For Ni3Si (Cu3Au type), we search for the biaxial strain in the (111) plane that gives a mean nearest-neighbour distance of 2.4690 Å, with a tolerance of 0.0004 Å. The calculations use PET-OMat-S in UPET. Calculations are limited to this set: 0, +1.2, +2.4 and +3.6 %.

Starting at 0 %, we obtain 2.4748 Å. The first run used the setting at one end of the range, and its result was already too high. That leaves only the settings on one side, so the next run uses +1.2 %, which gives 2.4720 Å. The linear estimate from the last two runs is about +2.5 %. At +2.4 %, the nearest available setting, we get 2.4691 Å. This is within the tolerance of the target, so the search stops here.

For reference, here are all of the runs in the order they were carried out.

```
strain (%)  mean nearest-neighbour distance (Å)
0                                        2.4748
1.2                                      2.4720
2.4                                      2.4691
```